Question: which of 11 crystals of space group P4/mmm reaches a maximum zone-centre phonon frequency without LO shift of 329 cm⁻¹, within 8 cm⁻¹? Candidates are taken one by one and calculated with PBEsol in VASP 6.6.1.

The table below collects the mean nearest-neighbour distance for every candidate, as found in earlier calculations.

\begin{tabular}{lr}
\hline
candidate & mean nearest-neighbour distance (Å) \\
\hline
PtRu & 2.70 \\
FeNiSi4 & 2.30 \\
Li4BN2Cl & 1.87 \\
AlFe2Co & 2.44 \\
CuSiSb2 & 2.92 \\
NiPt2Ru & 2.67 \\
WMo3 & 2.72 \\
CoPd & 2.61 \\
CuPt2W & 2.68 \\
FePbO2 & 2.38 \\
Rb2PdBr4 & 2.74 \\
\hline
\end{tabular}

For crystals of space group P4/mmm, earlier results suggest that mean nearest-neighbour distance and maximum zone-centre phonon frequency without LO shift move in opposite directions: a larger mean nearest-neighbour distance usually means a lower maximum zone-centre phonon frequency without LO shift. This is how the candidates are chosen. We start with CuSiSb2. Its maximum zone-centre phonon frequency without LO shift comes out as 151 cm⁻¹. Too low, so a smaller mean nearest-neighbour distance is wanted next. Rb2PdBr4, with 2.74 Å, gives 255 cm⁻¹. A straight line through the last two results puts the target at a mean nearest-neighbour distance of about 2.61 Å. Of the crystals left, CoPd comes nearest, at 2.61 Å, and gives 235 cm⁻¹. For CoPd the value went the wrong way. This shows that mean nearest-neighbour distance is only a rough guide, and the search continues. Since the value lies below the target, we take AlFe2Co, whose mean nearest-neighbour distance is smaller at 2.44 Å. Its result is 333 cm⁻¹. The result is within the tolerance. This is the crystal we were searching for.